### Tuning the density of MgCo2O4 (Pmmn) through the biaxial strain in the (100) plane

To find the biaxial strain in the (100) plane at which MgCo2O4 (Pmmn) attains a density of 5.34 g/cm³, within 0.02 g/cm³, we performed a series of r2SCAN+rVV10 calculations with the unnamed code. Since runs are possible only at -3.6, -2.4, -1.2 and 0 %, the answer is restricted to these values.

An initial calculation at 0 % yields 5.21 g/cm³. It is known that stretching a crystal usually lowers its density. As the current result was too low, this pointed to −1.2 % as the next setting, and the run there gave 5.30 g/cm³.

The last step moved the value in the right direction but not far enough, so we continued to −2.4 %, which gives 5.40 g/cm³. Between the neighbouring settings −2.4 % and −1.2 % the result passes the target of 5.34 g/cm³, yet neither setting gives a value within the tolerance, so the search concluded without a match. The nearer result belongs to −1.2 % (5.30 g/cm³), and interpolating linearly suggests the target would be met at about −1.7 %.